Among 11 cobalt vacancies, we look for one with a defect formation energy of 1.57 eV ± 0.09 eV. Candidates are calculated one by one with LDA in VASP 6.6.1.

Table: maximum shift of a host atom for each candidate, from earlier calculations.

| candidate | crystal structure | defect | max. shift of a host atom (Å) |
|---|---|---|---|
| Al8Co3 | C2/m | Co vacancy (next to 11 Al and 1 Co), cell of 32 atoms | 0.133 |
| AlCo2Pb2 | P-3m1 | Co vacancy, cell of 29 atoms | 0.141 |
| Co4Si3Ge | R3 | Co vacancy (next to 6 Co, 1 Ge and 6 Si), cell of 31 atoms | 0.107 |
| TiTaCo6 | P4/mmm | Co vacancy (next to 8 Co and 4 Ti), cell of 31 atoms | 0.060 |
| Al2CoO4 | spinel | Co vacancy, cell of 27 atoms | 0.075 |
| CoNiSi4 | R-3m | Co vacancy, cell of 23 atoms | 0.116 |
| Fe3Co2Ni | P4/mmm | Co vacancy, cell of 23 atoms | 0.162 |
| MnCo2Si | Heusler | Co vacancy, cell of 31 atoms | 0.143 |
| TiNbCo4 | F-43m | Co vacancy, cell of 23 atoms | 0.120 |
| TiCoNi2Si2 | Pmc2_1 | Co vacancy, cell of 23 atoms | 0.107 |
| Co3NiSi8 | Pm-3m | Co vacancy, cell of 23 atoms | 0.029 |

Guide: among cobalt vacancies, earlier results link a larger maximum shift of a host atom with a lower defect formation energy in most cases. The Co vacancy in TiTaCo6 is calculated first and gives 2.48 eV. The value exceeds the target, so the choice moves to a larger maximum shift of a host atom. The Co vacancy in Co4Si3Ge (0.107 Å) gives 1.64 eV. The search is over: this is the crystal sought. Total: two runs.